The search covers 11 crystals that contain nickel, looking for a Debye temperature of 420.7 K give or take 9.0 K. Each candidate is calculated in turn, with MACE-MPA-0 in MACE 0.3.16. The volume per atom of every candidate is already known from earlier calculations. The values are these.

```
candidate   structure  volume per atom (Å³)
NiPbBi2O6          R3                 14.23
CoNi2Cu2          R3m                 11.29
NiPtRu2          P4mm                 13.70
Co4NiSi10        Immm                 13.03
FeCoNi4Pt6     I4/mmm                 13.57
Co2NiRu          Cmmm                 11.86
Al3NiCuPt        Amm2                 13.58
NiPtSiGe       P2_1/m                 14.56
Sr3Ni2O5         Immm                 14.50
MnCo2NiB4          Pm                  7.89
Ni6AsP2           P-6                 11.55
```

Earlier results for crystals that contain nickel show that those with a larger volume per atom mostly have a lower Debye temperature. This guides the choice here, though the rule is drawn from crystals that contain nickel only.

NiPtSiGe is calculated first and gives 324.2 K. Since the value is too low, Co4NiSi10 is chosen for its smaller volume per atom of 13.03 Å³. Its result is 539.8 K. A straight line through the last two results puts the target at a volume per atom of about 13.88 Å³. Of those left, NiPtRu2 comes nearest (13.70 Å³) and gives 418.8 K. This is the crystal that was looked for, so the search ends here.